The aim is to find the biaxial strain in the (100) plane at which In8AsN7 (Cm) has a density of 6.365 g/cm³, within 0.020 g/cm³. Method: PBE in VASP. Calculations can be done at -1, 0, +1 and +2 % and at no other setting.

Starting at 0 % gives 6.493 g/cm³. The value so far is too high. Since stretching a crystal usually lowers its density, the next setting is +1 %. It gives 6.412 g/cm³. The last two results, joined by a straight line, hit the target at about +1.6 %. A run at +2 %, the nearest setting, gives 6.336 g/cm³. No setting meets the target. +1 % and +2 % are neighbours, and the target lies between their results, but neither is within the tolerance. The closest is +2 %, with 6.336 g/cm³. A straight line between the two results reaches 6.365 g/cm³ at about +1.6 %.